The task is to determine the strain along [0001] under uniaxial stress that brings the volume per atom of W3Mo4 (R3m) to 15.831 Å³ within 0.007 Å³. All runs use EAM in LAMMPS. The accessible settings are limited to -0.75, 0, +0.75 and +1.5 %.

The search starts at +1.5 %, which gives 15.925 Å³.

Status: too high. Because stretching a crystal usually gives it more volume, the search moves to 0 %, which yields 15.835 Å³.

The result meets the target of 15.831 Å³ within tolerance. The search ends after two runs.